To find the thickness of a film with (100) faces for which the minimum direct gap of SiGeN2O (P2_1) equals 5.207 eV within 0.020 eV, we run a series of PBE0@PBE calculations in GPAW. The structures used here come from a prior relaxation with PBEsol. The calculations are limited to a fixed set of settings, namely 4.8, 9.6, 14.4 and 19.2 Å.

Our first run is at 14.4 Å and gives 5.297 eV. Since the result is too high and the direction is not yet known, a second run at 4.8 Å is needed. It yields 4.984 eV. The target lies between the results at 4.8 Å and 14.4 Å, so we try 9.6 Å, which lies between them. It gives 5.194 eV. This is close enough to the target of 5.207 eV, within the tolerance, and the search ends after three runs.